This search looks for the biaxial strain in the (0001) plane that gives AlGaSeS (P3m1) a density of 3.77 g/cm³. The tolerance is 0.01 g/cm³. Each run uses MACE-MPA-0+D3(BJ) in MACE. Settings are fixed in advance. They are -1.2, 0, +1.2 and +2.4 %, and runs are possible at these only.

A first calculation at 0 % gives 3.70 g/cm³.

So far the result is too low. Since stretching a crystal usually lowers its density, the search moves to -1.2 %. That run gives 3.77 g/cm³.

The target is met. The search ends here, after two runs.